In this exercise, the share of Si replaced by Ge is varied until the density of FeSi2 (P4/mmm) equals 4.922 g/cm³ within 0.100 g/cm³. The values are calculated with SevenNet-l3i5 using SevenNet. Runs may be carried out at 0, 25, 50, 75 and 100 %, and at no other settings.

Starting at 100 %, we obtain 7.600 g/cm³. The first run was made at the extreme setting, and the value obtained is too high. Only settings on one side remain, so 75 % is taken next. It gives 7.070 g/cm³. The last step went in the right direction but not far enough, so we go further, to 25 %. This gives 5.721 g/cm³. Since the last step moved toward the target without reaching it, we continue to 0 %, where the result is 4.944 g/cm³. The result therefore meets the target within the tolerance. In total, four runs were needed.